### Exercise: tuning the volume per atom of MgGa2O4 (spinel) through the biaxial strain in the (001) plane

Exercise: find the biaxial strain in the (001) plane for which the volume per atom of MgGa2O4 (spinel) equals 10.371 Å³ to within 0.020 Å³. We use PET-OMAD-S, as implemented in UPET 0.3.1. Runs are possible only at the settings -2, -1, 0, +1 and +2 %.

The first run is at 0 %. It gives 10.455 Å³. Physics helps here: stretching a crystal usually gives it more volume. The current value is too high. So we move to -1 %. Its result is 10.371 Å³. The tolerance is met. The search took two runs.